Finding the share of P replaced by As that gives AlIn3SbP3 (Amm2) the wanted lattice parameter a

Using VASP with r2SCAN, I searched for the share of P replaced by As at which the lattice parameter a of AlIn3SbP3 (Amm2) comes to 4.228 Å, within 0.005 Å. For this check, the available settings are 0, 33.3, 66.7, 83.3 and 100 %, so the answer has to come from one of those.

First run at 100 %: 4.335 Å. The value from the first run is too high, and that run used the end setting of the range. So the only settings worth trying are on the opposite side. With 66.7 % the result is 4.297 Å. Drawing a straight line through the last two results puts the target near 6 %. I ran the nearest setting, 0 %, and got 4.229 Å. This one is inside the tolerance, and the search ends with three runs.

A summary of each run follows, listed in the order it was done.

\begin{tabular}{lr}
\hline
share replaced (\%) & a (Å) \\
\hline
100 & 4.335 \\
66.7 & 4.297 \\
0 & 4.229 \\
\hline
\end{tabular}